The lattice parameter b of CaIrS2O (Cmcm) as a function of pressure

Calculations with PBE in CP2K 2026.2 were used to determine the pressure for which CaIrS2O (Cmcm) reaches a lattice parameter b of 11.2540 Å, within 0.0400 Å. Calculations are available only at 0, 2.5, 5, 7.5 and 10 GPa, so the answer is limited to these settings.

A first calculation at 0 GPa yields 11.3723 Å. It is known that pressure usually shortens the lattice parameters. As the value so far is too high, the search turned to 5 GPa, where the result was 10.9800 Å. A straight line through the last two runs reaches the target at about 1.5 GPa. The nearest available setting is 2.5 GPa, which gives 11.1588 Å. The neighbouring settings 0 GPa and 2.5 GPa bracket the target of 11.2540 Å, but both results fall outside the tolerance, and the search stops without a match. The nearest result is 11.1588 Å at 2.5 GPa. Joining the two results by a straight line gives about 1.4 GPa for the target.